# The biaxial strain in the (001) plane that gives BaZr2PbO6 (Pmm2) a chosen volume per atom

The task is to find a biaxial strain in the (001) plane for BaZr2PbO6 (Pmm2). At that biaxial strain in the (001) plane, the volume per atom should be 15.206 Å³, within 0.030 Å³. Calculations with r2SCAN in VASP answer this. The settings at which a calculation may be performed are restricted to 0, +1, +2 and +3 %.

Start at 0 %. The result is 14.801 Å³. So far the result was too low. It is known that stretching a crystal usually gives it more volume. That pointed to +2 % as the next setting. The run gave 15.193 Å³. The value is close enough to the target. No further runs are needed.